## Searching crystals of space group R-3m that contain nitrogen for a chosen Debye temperature

This search goes through 14 crystals of space group R-3m that contain nitrogen, calculating one Debye temperature at a time with PET-OMat-S+D3(BJ) in UPET 0.3.1, until one comes within 10 K of 633 K.

The following table shows the known mean atomic mass of each candidate.

| candidate | mean atomic mass (u) |
|---|---|
| Sc3In2N5 | 43 |
| MgPbN2 | 65 |
| Y2In3N5 | 59 |
| MgZrN2 | 36 |
| Zr3Si3N8 | 34 |
| YInN2 | 58 |
| Sc2AlInN4 | 36 |
| MgSnN2 | 43 |
| Ti3Si3N8 | 24 |
| Hf3Si3N8 | 52 |
| Hf5GeN8 | 77 |
| Y2Sc3N5 | 38 |
| Sc2Al2InN5 | 33 |
| Si3Ge3N8 | 30 |

For crystals of space group R-3m that contain nitrogen, a higher mean atomic mass has mostly gone together with a lower Debye temperature in earlier results, and this helps us decide which candidate to try.

First, we calculate Sc2AlInN4. The result is 698 K.

Since the result is above the target, we look for a higher mean atomic mass. Sc3In2N5, at 43 u, gives 628 K.

This crystal is the one we were looking for, so the search ends after two runs.